This search concerns CaTi2PbO6 (P4mm). We want the strain along [110] under uniaxial stress at which its effective hole mass is 0.906 mₑ, within 0.010 mₑ. All runs use PBEsol in VASP 6.6.1. You can run the calculation at -2.4, -1.2, 0, +1.2 and +2.4 %, but at no other setting.

The search starts at 0 %, with a result of 0.798 mₑ. This falls short of the target. One point is not enough to choose a direction. At +1.2 % we get 0.848 mₑ.

We draw a straight line through the last two results. It meets the target at about +2.6 %. We run at +2.4 %, the closest setting we have, and get 0.904 mₑ. This is close enough to 0.906 mₑ. We stop after three runs.